Question: which of 12 crystals that contain titanium has a volume per atom of 10.377 Å³, within 0.200 Å³? The volume per atom is calculated with PET-OMat-S in UPET 0.3.1, one candidate at a time.

Known mean atomic mass for each candidate:

```json
[
  {"candidate": "HfTiO4", "structure": "I-4m2", "mean atomic mass (u)": 48},
  {"candidate": "ZrTiPb2O6", "structure": "Pmm2", "mean atomic mass (u)": 65},
  {"candidate": "TiNb5C5", "structure": "Cm", "mean atomic mass (u)": 52},
  {"candidate": "Ti2RuSi2", "structure": "P4/mbm", "mean atomic mass (u)": 51},
  {"candidate": "BaSrTi2O6", "structure": "Cm", "mean atomic mass (u)": 42},
  {"candidate": "Ti12Si4BC", "structure": "P-62m", "mean atomic mass (u)": 39},
  {"candidate": "TiV2C", "structure": "Cmcm", "mean atomic mass (u)": 40},
  {"candidate": "TiPtSi4", "structure": "R-3m", "mean atomic mass (u)": 59},
  {"candidate": "Ti4FeCuIr2", "structure": "R-3m", "mean atomic mass (u)": 87},
  {"candidate": "CaTi4Cu3O12", "structure": "Im-3", "mean atomic mass (u)": 31},
  {"candidate": "TiTaAlRu", "structure": "Pmmm", "mean atomic mass (u)": 89},
  {"candidate": "TiCoCuRu", "structure": "P4mm", "mean atomic mass (u)": 68}
]
```

Trend for crystals that contain titanium: higher mean atomic mass, mostly larger volume per atom. Used to guide the search. First candidate: Ti12Si4BC, with 14.486 Å³. This is too high. The next candidate is CaTi4Cu3O12, whose mean atomic mass is lower, at 31 u. It gives 10.361 Å³. That matches 10.377 Å³. Search done after two runs.